### A crystal with a chosen band gap among crystals that contain lutetium

The task is to find which of 11 crystals that contain lutetium has a band gap of 3.518 eV, within 0.200 eV. The band gap is calculated for one candidate at a time, with PBE in CP2K 2026.2. Each candidate already has a calculated volume per atom. The values are as follows.

| candidate | structure | volume per atom (Å³) |
|---|---|---|
| LuTaO4 | P2_1 | 11.78 |
| LuScTaNbO8 | P2 | 12.26 |
| CsLuSn2O6 | I-42m | 14.22 |
| LuSc3Os8 | P3m1 | 16.82 |
| NaLuS2 | R-3m | 22.05 |
| LuMg6Sc | P-6m2 | 24.03 |
| LaLuY2O6 | Pm | 14.36 |
| LuYV2O8 | I-4 | 11.87 |
| LuScO3 | P3m1 | 12.18 |
| LuVO4 | I4_1/a | 11.66 |
| LuSc2AlO6 | R3 | 11.40 |

The candidates are crystals that contain lutetium. For such crystals that contain lutetium, earlier results link a larger volume per atom with a smaller band gap in most cases. The choice relies on this link.

The first candidate is LuSc3Os8. Its band gap comes out at 0.000 eV.

The result is too low. Next comes LuSc2AlO6, with a smaller volume per atom of 11.40 Å³. Its value is 4.438 eV.

A straight line through the last two results puts the target at a volume per atom of about 12.52 Å³. Of the remaining candidates, LuScTaNbO8 comes nearest, at 12.26 Å³. It gives 3.586 eV.

This is the crystal sought. The search is complete.